**A screen of crystals that contain cadmium by formation energy**

To find which of 10 crystals that contain cadmium reached a formation energy of -0.6379 eV/atom, within 0.0400 eV/atom, candidates were calculated singly with PBE+D3(BJ) in CP2K.

The mean nearest-neighbour distance of the candidates had been calculated before, and the values appear in the table below.

| candidate | structure | mean nearest-neighbour distance (Å) |
|---|---|---|
| CdSnO3 | R-3 | 2.1122 |
| Cd2TeSe | R3m | 2.7041 |
| MgCd4O5 | R3m | 2.1461 |
| CdSnS2 | P4/mmm | 2.8068 |
| Cd2TeSe | P-4m2 | 2.7177 |
| Cd3Se2S | Cc | 2.5814 |
| Cd2PCl | R3m | 2.5475 |
| Cd5Ge3H | I4/mcm | 2.4215 |
| CdPbO2 | P2_1/m | 2.2254 |
| Cd3SeS2 | I-4m2 | 2.5670 |

Among crystals that contain cadmium, a larger mean nearest-neighbour distance had mostly gone together with a higher formation energy in earlier results. The search made use of this.

The calculation for Cd2TeSe (P-4m2), the first candidate, gave -0.5173 eV/atom.

The value was too high, pointing to a smaller mean nearest-neighbour distance. The next candidate, Cd2TeSe (R3m) with 2.7041 Å, gave -0.5135 eV/atom.

The value for Cd2TeSe (R3m) ended up further from the target, so the mean nearest-neighbour distance evidently did not settle everything. The search proceeded. With the result too high, the next pick was Cd3SeS2, whose mean nearest-neighbour distance was smaller at 2.5670 Å. It gave -0.6794 eV/atom.

The last two points, on a straight line, placed the target at a mean nearest-neighbour distance of about 2.6013 Å. Among those left, Cd3Se2S with 2.5814 Å came closest. Its result was -0.6111 eV/atom.

This crystal met the target, and the search ended there.